**Determination of the pressure required for a target lattice parameter c in InBSbP (R3m)**

Calculations at the r2SCAN level with VASP 6.6.1 were used to find the pressure for which the lattice parameter c of InBSbP (R3m) equals 19.57 Å to within 0.02 Å. Runs can be performed only at the settings 0, 1.5, 3 and 6 GPa, and no intermediate values are accessible.

The first calculation, performed at 0 GPa, yielded 19.67 Å.

The value obtained so far was too high. Since pressure usually shortens the lattice parameters, the search moved to 3 GPa, which gave 19.48 Å.

A straight line through the last two runs reaches the target at about 1.6 GPa. The nearest available setting, 1.5 GPa, gave 19.57 Å.

This result agrees with the target within the tolerance, so that no further runs were required.